Among 8 crystals of three elements, we search for one with a net spin moment per atom of 0.52 μB within 0.03 μB, calculating each candidate separately with optB88-vdW in SIESTA. The calculations used crystal structures that had been relaxed beforehand with PBE.

Earlier calculations give the following values of density of states near the Fermi level for the candidates.

```json
[
  {"candidate": "Al2FeB6 (R-3m)", "DOS within 0.2 eV of the Fermi level (states/eV per atom)": 0.156},
  {"candidate": "Co2CuAg (P-6m2)", "DOS within 0.2 eV of the Fermi level (states/eV per atom)": 1.063},
  {"candidate": "Cs2CuF4 (I4/mmm)", "DOS within 0.2 eV of the Fermi level (states/eV per atom)": 0.551},
  {"candidate": "TiVO4 (I-4m2)", "DOS within 0.2 eV of the Fermi level (states/eV per atom)": 0.542},
  {"candidate": "SrCoO3 (cubic perovskite)", "DOS within 0.2 eV of the Fermi level (states/eV per atom)": 0.705},
  {"candidate": "Ti3FeSi4 (R3)", "DOS within 0.2 eV of the Fermi level (states/eV per atom)": 0.663},
  {"candidate": "Fe2Ni5Ir (I4/mmm)", "DOS within 0.2 eV of the Fermi level (states/eV per atom)": 0.873},
  {"candidate": "AlCo2Ag (P-6m2)", "DOS within 0.2 eV of the Fermi level (states/eV per atom)": 1.238}
]
```

For crystals of three elements, earlier results show that a higher density of states near the Fermi level mostly goes with a larger net spin moment per atom, and the choice of candidates followed this trend.

We start with TiVO4, which gives a net spin moment per atom of 0.16 μB.

Because this is too low, we move to a higher density of states near the Fermi level and calculate Fe2Ni5Ir, whose density of states near the Fermi level is 0.873 states/eV per atom. This gives 1.18 μB.

The last two results give a linear estimate of about 0.659 states/eV per atom for the density of states near the Fermi level. Among the candidates left, Ti3FeSi4 is closest with 0.663 states/eV per atom, and its result is 0.07 μB.

A linear estimate from the last two results points to a density of states near the Fermi level of about 0.748 states/eV per atom. The closest remaining candidate is SrCoO3, with 0.705 states/eV per atom, which gives 0.51 μB.

This crystal is therefore the one the search was looking for.